This search addresses the biaxial strain in the (110) plane at which AlAgSe2 (I-42d) attains a strain normal to the plane of -1.523 % (tolerance 0.300 %), using VASP 6.6.1 at the PBE level. The search was confined to the discrete settings -3, -1.5, +1.5 and +3 %.

The first run, at -3 %, gives 2.974 %. The current value was too high. Given that a crystal that is stretched in a plane usually gets thinner across it, a run at -1.5 % was carried out, and 1.433 % was found. A straight line through the last two runs reaches the target at about +1.4 %. The nearest available setting, +1.5 %, gives -1.325 %. With this value, the target of -1.523 % is reached within the tolerance after three runs, and the search was stopped.